# Setting the strain along [001] under uniaxial stress for a given mean nearest-neighbour distance of Al3Ga5N8 (Cm)

The question is at which strain along [001] under uniaxial stress the mean nearest-neighbour distance of Al3Ga5N8 (Cm) reaches 1.905 Å, within 0.001 Å. It is answered by PBEsol calculations in VASP. Runs can be performed at the following settings only: -1.5, -0.75, 0, +0.75 and +1.5 %.

A first run at +0.75 % gives 1.915 Å. Because stretching a crystal usually moves its atoms apart, a value that is too high indicates on which side the next setting should lie. The setting -0.75 % was taken and yielded 1.908 Å. The linear estimate from the last two runs is about -1.39 %. At -1.5 %, the closest setting available, 1.905 Å is obtained. The result lies close enough to the target, and no further runs are needed. In total, three runs were made.